Among 13 crystals of space group I-42m, one is sought whose mean nearest-neighbour distance equals 2.20 Å to within 0.03 Å. Candidates are calculated one by one with MACE-MPA-0 in MACE. For all candidates, the mean atomic mass is known in advance. The values are as follows.

```
candidate	mean atomic mass (u)
Pd4Se3O	85
ZrHf2TiO8	52
YTiAl2O6	29
Ga4GeSb2Te	90
MgAg2SiS4	50
KHf2BiO6	70
ZrGe3O8	36
BeCdPb2As4	104
Hf3NbO8	63
BaCaTa2O6	64
KAg2PS4	52
CaCu2GeTe4	94
V2FeCoNi6Pd6	75
```

The choice is guided by earlier results for crystals of space group I-42m. In these, a higher mean atomic mass mostly accompanies a larger mean nearest-neighbour distance. The search starts with ZrHf2TiO8, which gives 1.98 Å. The value lies below the target. Next comes KHf2BiO6, which has a higher mean atomic mass, namely 70 u, and gives 2.20 Å. The target is reached with KHf2BiO6, at 2.20 Å, after two runs.